Which of 15 crystals that contain molybdenum has a formation energy of -0.7825 eV/atom, within 0.0300 eV/atom? To find out, we calculate the formation energy with optB86b-vdW in VASP, one candidate at a time. We begin with what earlier calculations tell us: the mean nearest-neighbour distance of every candidate, shown in the table below.

\begin{tabular}{lrr}
\hline
candidate & structure & mean nearest-neighbour distance (Å) \\
\hline
WMo & CsCl type & 2.7356 \\
WMoSe2S2 & P-6m2 & 2.4776 \\
HfMoGe & I4mm & 2.7646 \\
MoTeSe & R3m & 2.6085 \\
Hf3Mo3C2N4 & P3m1 & 2.2214 \\
Zr3Mo3C2N4 & P3m1 & 2.2327 \\
W3Mo2C5 & P-6m2 & 2.1994 \\
TaWMo2 & P2/m & 2.7454 \\
VNi4Mo & Pmmm & 2.5012 \\
TaMo3 & P4/mmm & 2.7528 \\
V5Mo3 & P4/mmm & 2.6228 \\
Pt3Mo & I4/mmm & 2.7504 \\
MoSi2 & P6\_222 & 2.5647 \\
PtMoGe & I4mm & 2.7399 \\
TaWMoAs3 & P3m1 & 2.5691 \\
\hline
\end{tabular}

To choose among the candidates, we relied on a trend seen in earlier results for crystals that contain molybdenum: a larger mean nearest-neighbour distance mostly goes with a higher formation energy.

The first candidate is Hf3Mo3C2N4, and its formation energy comes out as -0.8192 eV/atom. We need to bring the value up, so the next crystal should have a larger mean nearest-neighbour distance. We pick WMoSe2S2 (2.4776 Å) and get -0.7934 eV/atom. With this result the crystal meets the requirement, and the search stops.